Which biaxial strain in the (100) plane gives the wanted strain normal to the plane for TiTaGe2 (Pmm2)

This search looks for the biaxial strain in the (100) plane that gives TiTaGe2 (Pmm2) a strain normal to the plane of 3.009 %. The tolerance is 0.200 %. Each run uses PBEsol in VASP. Settings are fixed in advance. They are -2, -1, +1 and +2 %, and runs are possible at these only.

The opening run uses +1 %. It yields −1.145 %. So far the result is too low. Since a crystal that is stretched in a plane usually gets thinner across it, the search moves to −1 %. That run gives 1.379 %. The last two runs suggest, on a straight line, a setting of about −2.3 %. The nearest available one is −2 %. At −2 %, the value is 3.129 %. That is close enough to 3.009 %. No further runs are needed.